# Finding the strain along [100] under uniaxial stress that gives Ba2HfPbO6 (P4/mmm) a chosen minimum direct gap

Sought: the strain along [100] under uniaxial stress at which Ba2HfPbO6 (P4/mmm) has a minimum direct gap of 0.587 eV, within 0.004 eV. Calculations with RPBE in VASP. Prior structure relaxation: PBE. Of all settings, only 0, +1.5, +3 and +4.5 % can be used for runs.

The first run, at +3 %, gives 0.528 eV.

The result is too low, but a single run does not give the direction. At +1.5 %: 0.556 eV.

The last two runs, joined by a straight line, put the target near −0.2 %. At 0 %, the closest setting available: 0.588 eV.

That matches 0.587 eV within tolerance, and the search stops here, after three runs.